### Finding the strain along [1-100] under uniaxial stress at which Ta2Al3C4 (P6_3/mmc) reaches a target density

At what strain along [1-100] under uniaxial stress does Ta2Al3C4 (P6_3/mmc) reach a density of 8.15 g/cm³, within 0.01 g/cm³? Calculations with PBEsol in VASP can answer that, as follows. The set of settings is fixed at -1, 0, +1 and +2 %, and runs outside that set are not possible.

The first calculation is at 0 % and yields 8.18 g/cm³.

The value so far is too high. Since stretching a crystal usually lowers its density, the next setting to try is +1 %, which gives 8.14 g/cm³.

This is within tolerance. The answer is +1 %, with 8.14 g/cm³ against the target of 8.15 g/cm³, found in two runs.